**The effective electron mass across crystals that contain calcium and the crystal closest to a target**

We search 13 crystals that contain calcium for an effective electron mass of 0.612 mₑ, within 0.020 mₑ, calculating one candidate after another with PBEsol in VASP.

For each candidate, the band gap is already known from earlier calculations, as listed here.

```
candidate             band gap (eV)
CaBrCl (P2_12_12)              4.71
CaLi2Ta2O7 (I4/mmm)            2.08
Ca3As2O8 (R-3m)                3.90
CaLiGeHO4 (P2_1)               3.90
Ca2ZnO3 (P-3m1)                3.07
Ca12Bi2Sb3PO3 (Fmm2)           0.84
Ca6HfO8 (Fm-3m)                4.08
BaCaMgTeO6 (F-43m)             2.40
Ca2HfO4 (I4/mmm)               3.44
Ca3Zr2HfO9 (Cmmm)              3.40
Ca2TiPtO6 (C2/m)               1.14
CaZn3S4 (P3m1)                 1.91
CaHfO3 (P4mm)                  3.63
```

For crystals that contain calcium, earlier results point to a pattern: when the band gap is larger, the effective electron mass is mostly larger as well. We choose candidates with that in mind.

The first candidate is Ca12Bi2Sb3PO3, and its effective electron mass comes out as 0.220 mₑ.

Too low. We move to a larger band gap and take Ca2ZnO3, with 3.07 eV, which gives 0.374 mₑ.

The result falls short, so we pick CaBrCl, whose band gap is larger at 4.71 eV. We get 0.858 mₑ.

Too high. We move to a smaller band gap and take Ca3Zr2HfO9, with 3.40 eV, which gives 0.528 mₑ.

Drawing a line through the last two points, the target sits near a band gap of 3.73 eV. CaHfO3 comes closest with 3.63 eV and gives 0.606 mₑ.

So this crystal is the one we were looking for.